To see where the mean nearest-neighbour distance of Na3LiS4 (P-6m2) comes to 2.428 Å within 0.002 Å, I varied the thickness of a film with (11-20) faces and calculated each case with SevenNet-l3i5 in SevenNet 0.13.0. The settings available to me are 4.3, 6.5, 8.6 and 10.8 Å, and nothing in between.

I began with 10.8 Å, which gave 2.438 Å. The value from my first run was too high, and that run had used the last setting available in that direction. That left one side only, so I tried 8.6 Å and got 2.427 Å. This meets the target of 2.428 Å within the tolerance, and I ended the search after two runs.